## The pressure at which Ca3H2I4 (I4/mmm) reaches a chosen lattice parameter c

The question was at which pressure the lattice parameter c of Ca3H2I4 (I4/mmm) comes to 7.89 Å, within 0.03 Å. I answered it by calculations with r2SCAN+rVV10 in VASP. Please keep in mind that the runs are restricted to 0, 1.5, 3 and 6 GPa.

A first run at 0 GPa gave a value of 8.53 Å. With the result too high, I relied on the fact that pressure usually shortens the lattice parameters. That points towards 3 GPa, which gave 8.14 Å.

Drawing a straight line through the last two results, one arrives at about 4.9 GPa. The closest setting available is 6 GPa, and it gave 7.89 Å. As this is within the tolerance, no further runs were needed. The search took three runs in total.